Using LDA in Quantum ESPRESSO, runs on HfSeS (single layer) are made at several values of biaxial strain in its plane until the ionisation energy comes to 6.04 eV, within 0.01 eV. No settings other than 0, +0.8, +1.6 and +2.4 % could be computed in this series.

A first calculation was made at 0 %. It gave 5.81 eV. Since the first run already sat at the end of the range and fell short of the target, the only settings left to test are on the opposite side. Setting +1.6 % was taken next and gave 5.98 eV. A straight line through the last two runs reaches the target at about +2.16 %. The nearest available setting, +2.4 %, gave 6.05 eV. This result falls within the accepted tolerance around the target of 6.04 eV. No further setting was tested.